Using PBE in VASP, we look for the pressure at which SiGeO4 (Cmmm) reaches a mean nearest-neighbour distance of 1.810 Å, allowing 0.001 Å either way. Only a fixed set of settings is available for runs, namely 0, 2, 4, 6 and 8 GPa.

Our first run is at 0 GPa, with a result of 1.823 Å.

We know that pressure usually brings the atoms closer together. With the current value too high, that points toward 4 GPa, which comes out at 1.815 Å.

A linear estimate from the last two runs gives about 6.5 GPa. The nearest setting we can use is 6 GPa, and it gives 1.810 Å.

This is close enough to the target of 1.810 Å, which ends the search after three runs.